The question is at which pressure the minimum direct gap of TiSiSn2O8 (P3m1) reaches 3.24 eV, within 0.02 eV. We answer it with PBE+U calculations in VASP. The structures used here were first relaxed with PBEsol. The tabulated values were then calculated on those fixed structures. Keep in mind that the calculations are available at 0, 1, 2, 3 and 4 GPa and at no other settings.

Run 1 is at 0 GPa and yields 3.06 eV. We began at the edge of the range of settings, and the value fell short. The search can only continue on the remaining side, and the next candidate is 2 GPa, giving 3.23 eV. That meets the target within the tolerance, which ends the search after two runs.